Calculations with revPBE+D3 in SIESTA, made for one candidate at a time, are used to identify which of 8 crystals that contain selenium has an effective hole mass of 0.283 mₑ, within 0.003 mₑ.

Earlier calculations give the band gap of each candidate, as listed below.

| candidate | structure | band gap (eV) |
|---|---|---|
| Mg3Cd4HgSe8 | Pm | 1.21 |
| MgCd2Te2Se | P3m1 | 0.73 |
| MgZn2Te2Se | P3m1 | 0.83 |
| Bi2Sb2Se3S3 | R3m | 0.31 |
| ZnBe2CdSe4 | Cm | 2.21 |
| ZnBe2CdTeSe3 | Cm | 2.02 |
| ZnBe2CdTe3Se | Cm | 1.93 |
| Zn6Te2SeS3 | P31m | 1.05 |

Previous results show a trend within crystals that contain selenium: a larger band gap mostly goes with a larger effective hole mass. The search uses this to choose.

1. First in line is MgCd2Te2Se. Its calculated effective hole mass is 0.259 mₑ.
2. Because the last result is too low, Mg3Cd4HgSe8 is chosen next for its larger band gap, 1.21 eV. It yields 0.334 mₑ.
3. According to a linear estimate from the last two results, the target corresponds to a band gap of about 0.88 eV. The nearest remaining candidate is MgZn2Te2Se, at 0.83 eV, which yields 0.282 mₑ.

With this value inside the tolerance, the search is complete after three runs.